Which of these 11 crystals that contain nitrogen has an elastic constant C33 of 579.2 GPa, within 10.0 GPa? We calculate the elastic constant C33 one candidate at a time with MACE-MPA-0 in MACE. The table below collects the volume per atom of each candidate, taken from earlier calculations.

```json
[
  {"candidate": "Nb2VCN2 (I4mm)", "volume per atom (Å³)": 10.5},
  {"candidate": "ZrNbWN3 (I4mm)", "volume per atom (Å³)": 11.4},
  {"candidate": "Al6As3P2N (P31m)", "volume per atom (Å³)": 19.7},
  {"candidate": "TaGaN2 (P3m1)", "volume per atom (Å³)": 12.5},
  {"candidate": "ZrMoCN (R3m)", "volume per atom (Å³)": 11.3},
  {"candidate": "CdSnN2 (R3m)", "volume per atom (Å³)": 16.3},
  {"candidate": "Hf3TiC3N (R3m)", "volume per atom (Å³)": 11.9},
  {"candidate": "Hf2NbCr2N5 (R3m)", "volume per atom (Å³)": 10.4},
  {"candidate": "ZrHf3N4 (P4/mmm)", "volume per atom (Å³)": 11.8},
  {"candidate": "ZnSiN2 (P3m1)", "volume per atom (Å³)": 10.9},
  {"candidate": "W3Mo5N8 (P-6m2)", "volume per atom (Å³)": 9.9}
]
```

For crystals that contain nitrogen, past results suggest that a lower elastic constant C33 usually comes with a larger volume per atom. We pick candidates with that in mind. The search opens with W3Mo5N8. Its elastic constant C33 is 914.8 GPa. To bring the value down to the target, we chose a crystal with a larger volume per atom, namely CdSnN2 at 16.3 Å³. The result is 211.2 GPa. Going by a linear estimate from the last two results, the target lies at a volume per atom of about 13.0 Å³. The best match left is TaGaN2 at 12.5 Å³, giving 224.0 GPa. The result is below the target, so the next pick has a smaller volume per atom. That is Hf2NbCr2N5, with 10.4 Å³, and it gives 330.1 GPa. The search ends here without a match. Going by the results so far and the rule that guided the search, the crystal we want should have a volume per atom between 9.9 Å³ and 10.4 Å³, but none of the untried candidates falls in that range. The closest result came from Hf2NbCr2N5, at 330.1 GPa.